This search looks among 8 crystals of space group P3m1 that contain selenium for a maximum atomic spin moment of 3.107 μB within 0.050 μB. Candidates are taken one by one, and each is calculated with PBE in VASP.

The table below gives the density of states near the Fermi level for each candidate, taken from earlier calculations.

| candidate | DOS within 0.2 eV of the Fermi level (states/eV per atom) |
|---|---|
| MnHgSe2 | 0.032 |
| Mn2BeSeS2 | 0.304 |
| CoCuSe2 | 0.866 |
| FeCuSeO | 0.658 |
| Mn2Zn2Te3Se | 0.375 |
| MnNiTeSe | 0.473 |
| Mn2Cd2Te3Se | 0.307 |
| MnCoTeSe | 0.901 |

Among crystals of space group P3m1 that contain selenium, a higher density of states near the Fermi level has mostly gone with a smaller maximum atomic spin moment in earlier results. This guides which candidate to try next.

Mn2Zn2Te3Se is the first candidate. Its result is 4.200 μB.

Because the last result is too high, the next choice is FeCuSeO, a crystal with a higher density of states near the Fermi level (0.658 states/eV per atom). It gives 3.537 μB.

From a straight line through the two most recent results, the target corresponds to a density of states near the Fermi level of about 0.842 states/eV per atom. The closest remaining crystal is CoCuSe2 (0.866 states/eV per atom), with a result of 1.164 μB.

The outcome of this search is negative. Based on the results in hand and on the rule that steered the choice of candidates, we expected the right crystal to have a density of states near the Fermi level somewhere between 0.658 states/eV per atom and 0.866 states/eV per atom. The remaining candidates all lie outside that range, so no further run was set up. Of the crystals computed, FeCuSeO gave the nearest value, 3.537 μB.